For Ti2ZnPd (P4/mmm), the aim is to find the biaxial strain in the (001) plane at which the density becomes 7.358 g/cm³, within 0.005 g/cm³. This was done with PBEsol, using SIESTA 5.4.2. I should say that runs are possible at -1, 0, +1 and +2 % and at nothing in between.

The first setting tried was +2 %, and it gave 7.288 g/cm³.

Up to now the value is too low. It is known that stretching a crystal usually lowers its density. Following that, the search moves on to 0 %, where the result is 7.360 g/cm³.

This result is close enough to 7.358 g/cm³, so no further runs are needed. The search took two runs in total.